Finding the pressure that gives Ge5Se3S2 (C2/m) a chosen lattice parameter b

The task is to find the pressure at which Ge5Se3S2 (C2/m) has a lattice parameter b of 3.855 Å, within 0.001 Å, using PBEsol in VASP 6.6.1. The choice is limited to 0, 0.5, 1 and 1.5 GPa, since runs are possible only there.

The search starts at 0.5 GPa, which gives 3.864 Å. The value so far is too high. Since pressure usually shortens the lattice parameters, the next setting is 1.5 GPa, which gives 3.847 Å.

Through the last two results, a straight line meets the target at about 1.03 GPa, so the next run is at 1 GPa. It gives 3.855 Å. That is close enough to 3.855 Å. The search needed three runs in all.